Target: a Fermi velocity of 4.25 ×10⁵ m/s for NbAlRu2 (P4/mmm), within 0.02 ×10⁵ m/s. Variable: strain along [100] under uniaxial stress. Method: LDA in Quantum ESPRESSO. Before these calculations, all structures had been relaxed with PBE. The available settings are limited to -1.2, 0, +1.2 and +2.4 %.

Starting at +2.4 %, the calculation gives 3.98 ×10⁵ m/s.

The first run used the setting at one end of the range, and its value came out too low. That leaves only the settings on one side, so +1.2 % is tried next. It gives 4.24 ×10⁵ m/s.

This meets the target. Result: +1.2 %, 4.24 ×10⁵ m/s, after two runs.